Goal: find the pressure at which Al (fcc) has a density of 2.96 g/cm³ within 0.02 g/cm³, using EAM calculations in LAMMPS. Runs are possible only at 0, 3, 6, 9 and 12 GPa.

At 0 GPa, the first run gives 2.70 g/cm³. Next is 3 GPa, chosen because pressure raises the density and the value so far is too low. It gives 2.79 g/cm³. Drawing a straight line through the last two points puts the target near 8.7 GPa, so 9 GPa comes next and gives 2.96 g/cm³. This falls within the tolerance, so the search for 2.96 g/cm³ ends with three runs.